Which of the 11 crystals of two elements has a minimum direct gap of 3.058 eV, within 0.200 eV? We calculate the minimum direct gap of one candidate after another with LDA in SIESTA. The following list gives the known mean atomic mass for all candidates.

```
candidate            mean atomic mass (u)
GaSe (R3m)                           74.3
WO3 (Pbca)                           58.0
Na2O (antifluorite)                  20.7
HfO2 (Pnma)                          70.2
Bi2O3 (Fd-3m)                        93.2
GeTe (R3m)                          100.1
NaCl (rock salt)                     29.2
MgO (rock salt)                      20.2
TiO2 (I4_1/amd)                      26.6
TiO2 (P3_221)                        26.6
SnO2 (Pbcn)                          50.2
```

For crystals of two elements, earlier results indicate that the mean atomic mass and the minimum direct gap mostly move in opposite directions, with a higher mean atomic mass going with a smaller minimum direct gap. We let this guide the search.

1. The first candidate is TiO2 (P3_221), whose minimum direct gap comes out at 3.541 eV.
2. Since the result is above the target, we turn to a crystal with a higher mean atomic mass, namely NaCl (29.2 u). It gives 5.163 eV.
3. The result for NaCl does not follow the expected trend and lies further from the target. So the mean atomic mass is not all that counts, and the search goes on. Since the result is above the target, we turn to a crystal with a higher mean atomic mass, namely HfO2 (70.2 u). It gives 3.184 eV.

We have therefore found the crystal in question and can stop here.